A net spin moment per atom of 0.688 μB, to within 0.020 μB, is the aim of a search among 11 crystals of space group Fd-3m. Candidates are calculated one at a time with PBEsol in GPAW.

Earlier calculations give the following values of the mean nearest-neighbour distance for the candidates.

| candidate | mean nearest-neighbour distance (Å) |
|---|---|
| Fe3O4 | 1.916 |
| Fe3C4 | 1.840 |
| Co | 2.405 |
| V3O4 | 1.915 |
| CrS2 | 2.322 |
| MnS2 | 2.308 |
| Fe3N4 | 1.815 |
| FeRu | 2.583 |
| CoCu | 2.493 |
| KFeO2 | 2.206 |
| Fe3S4 | 2.145 |

For crystals of space group Fd-3m, a larger mean nearest-neighbour distance has mostly been found together with a larger net spin moment per atom. The next candidate is chosen on this basis.

A net spin moment per atom of 0.945 μB is obtained for the first candidate, MnS2.

Too high a value is obtained, so the search moves to a smaller mean nearest-neighbour distance. For Fe3S4, with 2.145 Å, the result is 0.261 μB.

From a linear estimate through the last two results, the target corresponds to a mean nearest-neighbour distance of about 2.247 Å. The closest remaining candidate is KFeO2, with 2.206 Å, which yields 0.700 μB.

The target value of 0.688 μB is reached with this crystal, after three runs in total.